**Worked example: the biaxial strain in the (010) plane at which Lu2Si2O7 (C2/m) reaches a given band gap**

For Lu2Si2O7 (C2/m) we seek the biaxial strain in the (010) plane that brings its band gap to 4.627 eV, allowing a tolerance of 0.006 eV. The calculations are run with PBEsol+D3 in SIESTA. It should be borne in mind that the atomic positions and cell shapes come from a prior relaxation with PBEsol. Only the settings -1, 0, +1 and +2 % can be computed. Intermediate values are not available.

A first calculation at 0 % yields 4.646 eV. Since the result is too high and its trend is not yet known, a second calculation is carried out at −1 %, giving 4.647 eV.

The last step went the wrong way, so the next run is on the other side, at +2 %. It gives 4.531 eV. Since the target falls between the values found at 0 % and +2 %, we try +1 %, which sits between them, and obtain 4.626 eV. The value is now close enough to 4.627 eV, and no further runs are needed.